NbTeO (Pmn2_1) and the pressure needed for a target density of states near the Fermi level

This search asks which pressure gives NbTeO (Pmn2_1) a density of states near the Fermi level of 0.57 states/eV per atom, to within 0.01 states/eV per atom. Each step is a PBEsol calculation in VASP. We can compute the crystal only at 0, 5, 10 and 20 GPa.

At 0 GPa, the calculation returns 0.63 states/eV per atom.

The search starts at an extreme setting, and the value there is too high. That leaves only one direction to go. Setting 10 GPa comes next and yields 0.57 states/eV per atom.

This result lies close enough to the target of 0.57 states/eV per atom, and the search ends after two runs.